The aim was to find the pressure at which the volume per atom of CaGeH2O4 (I-42d) reached 10.01 Å³, within 0.06 Å³. This was done with CHGNet 0.3.0 calculations in the chgnet package. Runs could be performed only at 0, 3, 6 and 9 GPa.

The first run, at 0 GPa, gave 10.54 Å³. The result up to this point had been too high. As pressure lowers the volume per atom, 3 GPa lay on the side that should correct this, and it gave 10.20 Å³.

A linear estimate from the last two runs put the target at about 4.7 GPa, so the next run was made at the nearest available setting, 6 GPa. It gave 9.90 Å³. Although the target of 10.01 Å³ fell between the results for the neighbouring settings 3 GPa and 6 GPa, both missed it by more than the tolerance. The best of them was 6 GPa, which gave 9.90 Å³. A linear estimate put the target at about 4.9 GPa.

For reference, the runs were gathered in the following table in chronological order.

```json
[
  {"pressure (GPa)": 0, "volume per atom (Å³)": 10.54},
  {"pressure (GPa)": 3, "volume per atom (Å³)": 10.20},
  {"pressure (GPa)": 6, "volume per atom (Å³)": 9.90}
]
```